Setting the ionisation energy of ZrTiPb2O6 (Amm2) through the thickness of a film with (010) faces

The ionisation energy of ZrTiPb2O6 (Amm2) is to be brought to 5.04 eV, within 0.02 eV. The required thickness of a film with (010) faces is found by runs with LDA, done in SIESTA. For the structures, an earlier relaxation with PBE was used. Calculations can be carried out at 4, 8, 12 and 16.1 Å, and at no other settings.

At 12 Å, a first value of 5.46 eV is obtained. Too high a value is obtained. One run does not show the direction. A second run is therefore made at 8 Å, with 5.29 eV. The last step went the right way, but not far enough. So 4 Å is tried, further on. It gives 5.03 eV. The target of 5.04 eV is therefore reached within the tolerance. The search stops here.